Screening crystals of two elements for a desired minimum direct gap

Among 10 crystals of two elements, a crystal is sought whose minimum direct gap is 2.6 eV, within 0.2 eV. Each candidate is calculated in turn with HSE06, using VASP. Before these calculations, the structures were relaxed with PBE, which is not the method used here. Each candidate's mean atomic mass is known beforehand and given in the table.

| candidate | mean atomic mass (u) |
|---|---|
| Ba2S3 (I4_1md) | 74.17 |
| InF3 (R-3c) | 42.95 |
| SiO2 (I4_1/amd) | 20.03 |
| Si3N4 (Fd-3m) | 20.04 |
| InSb (zinc blende) | 118.29 |
| RuTe2 (Pa-3) | 118.76 |
| CaS (P6_3/mmc) | 36.07 |
| Si3Ge5 (P3m1) | 55.93 |
| BaTe (rock salt) | 132.47 |
| SiO2 (P6_3/mmc) | 20.03 |

Within crystals of two elements, earlier data show that crystals with a higher mean atomic mass mostly have a smaller minimum direct gap. This is used to direct the search. First, InF3 is calculated, giving 6.2 eV. The result exceeds the target, so the search turns to a higher mean atomic mass. With InSb, whose mean atomic mass is 118.29 u, the value is 0.2 eV. The result falls short of the target, so the search turns to a lower mean atomic mass. With Ba2S3, whose mean atomic mass is 74.17 u, the value is 2.7 eV. This matches the target of 2.6 eV within the tolerance, so the search is complete.